### Finding the pressure that sets the density of LaB6 (Pm-3m)

The density of LaB6 (Pm-3m) should come to 4.84 g/cm³, give or take 0.02 g/cm³. We vary the pressure and compute the density with PBEsol in the unnamed code. We can only run the calculations at 0, 1.8, 9 and 45 GPa.

The first run, at 0 GPa, gives 4.80 g/cm³. The value so far is too low. Since pressure raises the density, the next setting is 9 GPa. It gives 5.03 g/cm³. From the last two runs, a straight line hits the target at roughly 1.6 GPa. At 1.8 GPa, the closest setting, the result is 4.85 g/cm³. That is close enough to 4.84 g/cm³. The search stops after three runs.